# The share of Sc replaced by Ga at which ScAlN2 (R-3m) reaches a given volume per atom

This part of the data set asks at which share of Sc replaced by Ga the volume per atom of ScAlN2 (R-3m) reaches 9.290 Å³, within 0.070 Å³. The answer comes from calculations with PET-OMat-S in UPET 0.3.1. The settings covered by the runs are 0, 33.3, 66.7 and 100 %. No other settings can be checked with this data.

Starting at 33.3 %, the calculation gives 9.708 Å³. Since the value is too high and the direction is not yet known, a second run is made at 0 %. The result is 9.990 Å³.

That moved away from the target. The search therefore turns to 66.7 %, on the other side, which gives 9.415 Å³. The last step went the right way but not far enough, so the next run is at 100 %, further on. It gives 9.074 Å³. Between the neighbouring settings 66.7 % and 100 %, the result passes through the target of 9.290 Å³. Neither of the two results is within the tolerance, however, so no setting is accepted. The closest result comes from 66.7 % and is 9.415 Å³. A linear estimate places the target at about 79 %.

Below, the runs described in this section are gathered in one table, kept in the order in which they were made.

```
share replaced (%)  volume per atom (Å³)
33.3                               9.708
0                                  9.990
66.7                               9.415
100                                9.074
```